# Search for the share of Se replaced by Te that gives PbSe (rock salt) the wanted Debye temperature

For PbSe (rock salt), the share of Se replaced by Te was sought at which the calculated Debye temperature equals 191.05 K within 0.90 K. All runs used r2SCAN in VASP. Only the settings 0, 25, 50, 75 and 100 % were accessible in the calculations.

Starting at 50 %, the calculation yields 193.21 K.

To see which way to move from a value that is too high, the setting is changed to 100 %, where the result is 184.88 K.

With the target enclosed by the values at 50 % and 100 %, an intermediate setting, 75 %, is chosen, yielding 188.64 K.

For the neighbouring settings 50 % and 75 %, the results lie on either side of 191.05 K, yet neither is close enough. The search therefore ends without a match. The nearest result, 193.21 K, belongs to 50 %, and a linear estimate puts the target at about 62 %.